We look among 16 silicon-doped crystals for one with a substitution energy of 2.21 eV, within 0.10 eV. Each candidate is calculated separately with MACE-MPA-0+D3(BJ) in MACE 0.3.16.

The table below lists the change in volume per atom for each candidate, taken from earlier calculations.

```
candidate	crystal structure	defect	change in volume (%)
AlGaBAs3	C222_1	Si-doped, cell of 24 atoms	3.13
B6P	R-3m	Si-doped, cell of 28 atoms	2.63
GaSe	P6_3/mmc	Si-doped, −0.8% biaxial strain in the (0001) plane, cell of 32 atoms	-0.38
BiI	C2/m	Si-doped, cell of 24 atoms	-1.73
BaO2	I4/mmm	Si-doped, cell of 24 atoms	3.77
Ge3N4	I-43d	Si-doped, cell of 28 atoms	6.00
WS2	P6_3/mmc	Si-doped, cell of 24 atoms	1.28
Ca2NCl	R-3m	Si-doped, cell of 28 atoms	5.91
Al2Ga2P3N	C2	Si-doped, cell of 32 atoms	4.33
GaBP2	P3m1	Si-doped, cell of 36 atoms	-0.60
Ga3InSe4	P3m1	Si-doped, cell of 32 atoms	-1.95
CuSbS2	Pnma	Si-doped, cell of 32 atoms	0.17
AlGaO3	R3	Si-doped, cell of 40 atoms	-0.09
AlPO4	C222_1	Si-doped, cell of 24 atoms	-3.95
Ga4SbAsP2	P3m1	Si-doped, cell of 32 atoms	-2.09
Al3AsPN	P3m1	Si-doped, cell of 24 atoms	0.30
```

Among silicon-doped crystals, a larger change in volume per atom has so far mostly gone with a higher substitution energy. This guides the choice of the next candidate.

We start with Si-doped Ga4SbAsP2 and obtain 0.10 eV. With the value too low, the next choice is Si-doped B6P, which has a larger change in volume per atom of 2.63 % and gives 1.98 eV. From the last two results, a linear estimate gives a change in volume per atom of about 3.21 %. Among the crystals not yet calculated, Si-doped AlGaBAs3 is closest with 3.13 %. Its result is -0.68 eV. Here the trend breaks down: Si-doped AlGaBAs3 ends up further from the target. We keep in mind that the change in volume per atom is only a rough guide and continue. As the value falls short of the target, the next candidate is chosen with a larger change in volume per atom. This is Si-doped Ge3N4 (6.00 %), which yields 2.25 eV. That makes it the crystal we set out to find.